**How I found the biaxial strain in the (0001) plane for a chosen strain normal to the plane in W2Sn2Te3S5 (P3m1)**

I wanted to find the biaxial strain in the (0001) plane at which W2Sn2Te3S5 (P3m1) has a strain normal to the plane of 0.25 %, give or take 0.05 %, and used r2SCAN+D3(BJ) in GPAW 26.7.0 to get there. Keep in mind that I can only compute at -1, -0.5, +0.5 and +1 %.

My first run was at +0.5 %, which gives −0.19 %. At this point the value is too low. Since a crystal that is stretched in a plane usually gets thinner across it, I moved to −1 %, which gave 0.50 %.

The straight line through the last two results hits the target around −0.46 %. The closest setting is −0.5 %, and that gives 0.22 %. That is within the tolerance, so I stopped there.